We go through 11 crystals that contain zinc one at a time, computing the band gap with PBEsol in VASP, until one lands within 0.100 eV of 2.327 eV. Earlier calculations give the mean nearest-neighbour distance for each candidate, listed in the table below.

```
candidate    structure  mean nearest-neighbour distance (Å)
Zn2SeS          P6_3mc                                 2.35
ZnHg3Te3Se      P4/mmm                                 2.93
Mg3ZnSe4         Pm-3m                                 2.70
Mg3ZnSe2S2        Fmm2                                 2.42
Zn2FeH6          Fm-3m                                 1.68
ZnSb            P6/mmm                                 2.76
CaZnSi2O6         C2/c                                 1.74
ZnAl4CdO8         Amm2                                 1.93
MgZnSn2As4        Aem2                                 2.50
ZnIn2SnP4         Pmm2                                 2.45
MnZn3       Cu3Au type                                 2.64
```

Among crystals that contain zinc, a larger mean nearest-neighbour distance mostly goes with a smaller band gap, according to earlier results. The search uses this to pick candidates. The calculation for Mg3ZnSe4, our first pick, gives 0.000 eV. We need a higher value and turn to ZnAl4CdO8, with a smaller mean nearest-neighbour distance of 1.93 Å. It returns 2.903 eV. The result lies above the target. Next is Mg3ZnSe2S2, whose mean nearest-neighbour distance is larger (2.42 Å), and it yields 2.375 eV. This is the crystal we want, and the search ends.